Here we want to know what pressure brings the lattice parameter a of PbSe (CsCl type) to 3.67 Å, within a tolerance of 0.01 Å. Each step is a calculation with HSE06 using the unnamed code. For this question, the allowed settings are 0, 2, 4 and 6 GPa. A run at any other setting is not possible.

At 0 GPa, the first run comes out at 3.75 Å. So far the value is too high. Since pressure usually shortens the lattice parameters, the next setting should lie on the side this points to, so we try 2 GPa. It gives 3.71 Å. Next, we draw a straight line through the last two points. It meets the target near 4.0 GPa, so we run at 4 GPa, the closest setting, and get 3.67 Å. This result is close enough to the target of 3.67 Å, and the search stops here after three runs.